## Maximum zone-centre phonon frequency without LO shift of Cd4TeSe2S (P3m1) as a function of biaxial strain in the (0001) plane

Question: at which biaxial strain in the (0001) plane does the maximum zone-centre phonon frequency without LO shift of Cd4TeSe2S (P3m1) reach 263.9 cm⁻¹, within 0.2 cm⁻¹? Calculations with PET-OMAD-S in UPET answer it. The set of possible settings is fixed. It consists of -2, -1, 0, +1 and +2 %.

The first run is at 0 %. It gives 266.0 cm⁻¹.

Too high. A single run cannot tell which way to go. The next run is at −2 %: 271.6 cm⁻¹.

By a linear estimate the target lies near +0.8 %. The nearest setting available is +1 %. Result: 263.8 cm⁻¹.

This lies within the tolerance. The search ends.